The question here is at which biaxial strain in the (0001) plane the band gap of ScAlGa2O6 (R3) reaches 4.646 eV, within 0.050 eV, and we answer it with HSEsol calculations in VASP. The geometries used here come from an earlier relaxation with PBE. Keep in mind, though, that runs are possible at -3, -1.5, 0, +1.5 and +3 % and nowhere in between.

Beginning at +1.5 %, the result is 5.037 eV.

Too high, but one run alone doesn't show the direction, so we try +3 % next and get 4.673 eV. At +3 % the result is 4.673 eV, close enough to 4.646 eV, and the search ends after two runs.